Here the target is an ionisation energy of 5.5 eV, within 0.1 eV. There are 9 films that contain aluminium to choose from. We work through them one at a time with LDA in CP2K. Before these calculations, each crystal structure had been relaxed with PBEsol. Below is the band gap for each candidate. These values come from earlier calculations.

| candidate | crystal structure | film | band gap (eV) |
|---|---|---|---|
| Ga3AlAs4(11-20) | R3m | 8.0 Å | 1.0 |
| AlGa3O6(100) | – | 12 Å, Al at the surface | 2.4 |
| AlGa2As3(11-20) | P3m1 | 4.0 Å | 1.6 |
| AlBSbN(11-20) | R3m | 6.8 Å | 0.3 |
| AlGa2SbAs2(100) | Pmn2_1 | 8.2 Å | 0.9 |
| ScAlO3(11-20) | R3c | 10.1 Å | 3.8 |
| Al5InAs3P3(010) | Cm | 6.0 Å | 0.4 |
| InAlSb2(11-20) | P3m1 | 8.9 Å | 1.0 |
| Al3InN4(010) | Cm | 8.0 Å | 1.6 |

We use a rule from earlier results for films that contain aluminium. A larger band gap usually comes with a higher ionisation energy. This guides the choice.

The first candidate is AlGa3O6(100). Its ionisation energy comes out at 7.1 eV.

This is above the target. Next comes Al5InAs3P3(010), whose band gap is smaller: 0.4 eV. It gives 5.5 eV.

So this crystal is the one sought. We stop here.